## The maximum zone-centre phonon frequency without LO shift of Bi2Te3 (single layer) as a function of biaxial strain in its plane

We look for the biaxial strain in its plane that brings the maximum zone-centre phonon frequency without LO shift of Bi2Te3 (single layer) to 145 cm⁻¹, to within 1 cm⁻¹, calculating with PBE in GPAW 26.7.0. Calculations were possible only at -1, 0, +1 and +2 %.

Our first run is at 0 %, and it comes out at 142 cm⁻¹. The result falls short of the target, and one run gives no direction, so the next run is at +1 %. It gives 138 cm⁻¹.

From the last two runs, a linear estimate gives about −0.8 %. We take the nearest available setting, −1 %, and obtain 145 cm⁻¹. Since the result now agrees with the target within the tolerance, no further runs are needed.